A search among crystals of four elements for a chosen band gap

Which of 9 crystals of four elements has a band gap of 1.598 eV, within 0.050 eV? To find out, the band gap is calculated with MN15 in VASP 6.6.1 for one candidate at a time.

As a guide, the following table lists the known mean atomic mass of each candidate.

| candidate | structure | mean atomic mass (u) |
|---|---|---|
| LiAlCd2Se4 | I-42m | 71.83 |
| CdCu2GeTe4 | I-42m | 102.82 |
| AlCd2AgSe4 | I-42m | 84.44 |
| Cu2HgGeTe4 | I-42m | 113.84 |
| MgCu2GeTe4 | I-42m | 91.80 |
| InAgTeSe | I2_12_12_1 | 107.32 |
| AlCd2AuSe4 | I-42m | 95.58 |
| ZnCu2GeTe4 | I-42m | 96.94 |
| Ga2Cu2Te3S | C2 | 85.17 |

To guide the choice, we rely on earlier results for crystals of four elements: in these, a higher mean atomic mass is mostly found together with a smaller band gap.

The first candidate is ZnCu2GeTe4. Its band gap is 1.879 eV.

This is too high, so the next candidate should have a higher mean atomic mass. We take CdCu2GeTe4, with a mean atomic mass of 102.82 u, and obtain 2.013 eV.

With CdCu2GeTe4 the value moves away from the target, which shows that the mean atomic mass is not the only factor. We carry on with the search. To bring the value down, the next candidate is InAgTeSe, with a higher mean atomic mass, namely 107.32 u. Its result is 2.023 eV.

Here the rule of thumb fails, since InAgTeSe lies further from the target than before. Other factors besides the mean atomic mass play a part, and the search continues. Since the value is too high, we choose Cu2HgGeTe4, which has a higher mean atomic mass of 113.84 u. The calculation yields 1.632 eV.

Since the result falls within the tolerance, the search ends with this crystal.